### Worked exercise: finding the biaxial strain in the (11-20) plane that gives CoPtO2 (R-3m) a chosen mean nearest-neighbour distance

Problem: at which biaxial strain in the (11-20) plane does the mean nearest-neighbour distance of CoPtO2 (R-3m) reach 1.924 Å, within 0.001 Å? We answer this with calculations using PBEsol in VASP. Runs are possible only at the settings -0.75, 0, +0.75 and +1.5 %.

Start with a run at 0 %. This gives 1.912 Å. The value so far is too low. We know that stretching a crystal usually moves its atoms apart. This tells us which side to search. The next setting is +0.75 %, and it gives 1.918 Å. The linear estimate is +1.50 %. Of the available settings, +1.5 % is nearest. It yields 1.924 Å. The result agrees with the target 1.924 Å within the tolerance. We stop after three runs.

All runs from this exercise are collected in the following table. The order is the order of calculation.

| strain (%) | mean nearest-neighbour distance (Å) |
|---|---|
| 0 | 1.912 |
| 0.75 | 1.918 |
| 1.5 | 1.924 |